## Screening crystals of space group C222 that contain oxygen for a target density

The aim is to find which of 10 crystals of space group C222 that contain oxygen has a density of 8.16 g/cm³, within 0.10 g/cm³. The density is calculated with PBE in VASP 6.6.1, one candidate at a time.

The mean atomic mass of each candidate is already known:

| candidate | mean atomic mass (u) |
|---|---|
| Y2TaNbO8 | 48.30 |
| Ge2CO6 | 28.14 |
| ZrSi3O8 | 25.29 |
| ZrHfW2O8 | 63.78 |
| ZrHfMo2O8 | 49.13 |
| HfTi3O8 | 37.51 |
| ZrHfSi2O8 | 37.82 |
| ZrTi2MoO8 | 34.24 |
| ZrHf3O8 | 62.89 |
| ZrHfGe2O8 | 45.25 |

Among crystals of space group C222 that contain oxygen, a higher mean atomic mass has mostly gone with a higher density in earlier results. The search uses this as a guide.

The density of ZrHf3O8, the first candidate, comes out as 7.33 g/cm³. Since the value falls short of the target, ZrHfW2O8 follows, with a higher mean atomic mass (63.78 u) and a result of 8.16 g/cm³. This crystal satisfies the target within tolerance and is the one sought.